Which of 12 crystals that contain tantalum has a maximum zone-centre phonon frequency without LO shift of 598 cm⁻¹, within 20 cm⁻¹? To answer this, the maximum zone-centre phonon frequency without LO shift is calculated with r2SCAN in the unnamed plane-wave code for one candidate after another. The table below lists the mean atomic mass of each candidate, which is already known.

| candidate | structure | mean atomic mass (u) |
|---|---|---|
| TaWMo2 | Cmm2 | 139.2 |
| K2TaSbO6 | Fm-3m | 47.7 |
| TiTaAl2 | Pmmm | 70.7 |
| Ta2VN3 | P-6m2 | 75.8 |
| TaMoN2 | P-6m2 | 76.2 |
| Ta3Au | Pm-3n | 185.0 |
| TiTaNb2C4 | P4/mmm | 57.8 |
| TaNbIn2O8 | P2 | 52.6 |
| Ta6As5P | P-62m | 124.3 |
| TaAlNiIr | P4mm | 114.7 |
| Ta2C | CdI2 type | 124.6 |
| TiTaW2 | P4/mmm | 149.1 |

For crystals that contain tantalum, earlier results indicate that the maximum zone-centre phonon frequency without LO shift is mostly lower where the mean atomic mass is higher. The choice of candidates follows this trend.

The first candidate is K2TaSbO6, and its maximum zone-centre phonon frequency without LO shift comes out at 887 cm⁻¹.

That is too high. A candidate with a higher mean atomic mass is needed, so TaAlNiIr (114.7 u) comes next and gives 345 cm⁻¹.

A straight line through the last two results puts the target at a mean atomic mass of about 83.4 u. Of the candidates left, TaMoN2 comes nearest, at 76.2 u, and it gives 590 cm⁻¹.

The result lies within the tolerance, which makes this the crystal the search set out to find.